**The share of Ga replaced by Sn required for a target lattice parameter b of CaGa (Cmcm)**

Calculations with PBEsol in VASP are used to find the share of Ga replaced by Sn that brings the lattice parameter b of CaGa (Cmcm) to 11.465 Å, within 0.009 Å. Calculations are available only at the following settings: 0, 8.33, 12.5 and 25 %.

The run at 8.33 % comes first and gives 11.449 Å. The value is too low. With only one run the direction is unknown, so a second run follows at 25 %, giving 11.192 Å. The value moved away from the target, so the next setting is 0 %, on the opposite side. It yields 11.471 Å. That meets the target: at 0 % the value is 11.471 Å, after three runs. By interpolation, the setting for exactly 11.465 Å is about 2.27 %.